The aim was to find the share of N replaced by C at which the distance to the site's neighbours of InAlN2 (P3m1) came to 2.038 Å, within 0.004 Å. The runs used r2SCAN in VASP. Only a fixed set of settings was available for the simulations: 0, 5.56, 12.5 and 25 %.

Starting at 12.5 %, the calculation returned 2.077 Å.

The first value was too high. Without knowing which way to move, we ran a second calculation at 0 %, which gave 2.038 Å.

This result fell within the tolerance, so no further runs were needed. In all, the search took two runs.